Which of 12 crystals that contain indium has an elastic constant C13 of 22 GPa, within 2 GPa? The elastic constant C13 is calculated with r2SCAN in VASP 6.6.1 for one candidate at a time. From earlier calculations, the volumes per atom of the candidates are as follows.

```
candidate	volume per atom (Å³)
AlGaInAs3 (P3m1)	24.648
Al2InAs3 (P3m1)	24.634
Sr2InSbO6 (P4/mmm)	13.735
In3AgSb2Te2 (P-4m2)	34.657
GaInSb2 (P3m1)	32.061
In6SbAs5 (P3m1)	29.613
TiIn (P4/mmm)	18.970
In6AsN5 (P31m)	17.297
AlIn4Sb5 (I-4m2)	34.012
Al2InSb3 (P3m1)	31.345
In2CdTe4 (I-4)	36.391
In3CuP2Te2 (P-4m2)	27.922
```

Among crystals that contain indium, a larger volume per atom has mostly gone together with a lower elastic constant C13 in earlier results, and the choice of candidates follows this trend. First, In3AgSb2Te2 is calculated. Its elastic constant C13 comes out as 36 GPa. The result is too high. The next candidate therefore has a larger volume per atom: In2CdTe4, at 36.391 Å³, which gives 20 GPa. This crystal meets the target, and the search ends after two runs.